Question: at which biaxial strain in the (11-20) plane does the maximum zone-centre phonon frequency without LO shift of Al3Sb2As (P3m1) reach 317.6 cm⁻¹, within 2.0 cm⁻¹? Calculations with PBE in VASP are used to answer it. For this search, runs are limited to -3, -1.5, 0, +1.5 and +3 %.

The search starts at 0 %, which gives 344.6 cm⁻¹. Since the value is too high and its dependence on the setting is not yet known, a second run is made at -3 %. It gives 363.0 cm⁻¹.

The last two runs define a straight line that meets the target at about +4.4 %. At +3 %, the nearest setting available, the result is 317.0 cm⁻¹. With this result inside the tolerance of the target, the search is complete.